The task is to find the biaxial strain in the (10-10) plane at which ZnS (wurtzite) has a maximum zone-centre phonon frequency without LO shift of 325 cm⁻¹, to within 1 cm⁻¹. The calculations use PBEsol in VASP. The available settings are -0.75, 0, +0.75 and +1.5 %, and no others can be used for a run.

We begin with 0 %, which gives 337 cm⁻¹.

The value is above the target, but one run does not show the direction. So we try −0.75 %, which gives 342 cm⁻¹.

A linear estimate from the last two runs puts the target near +1.80 %. We run at +1.5 %, the closest available setting, and get 325 cm⁻¹.

Since this lies within the tolerance, we stop here.

The table below lists every run described above, in the order in which it was made.

| strain (%) | max. phonon at Γ, no LO shift (cm⁻¹) |
|---|---|
| 0 | 337 |
| −0.75 | 342 |
| 1.5 | 325 |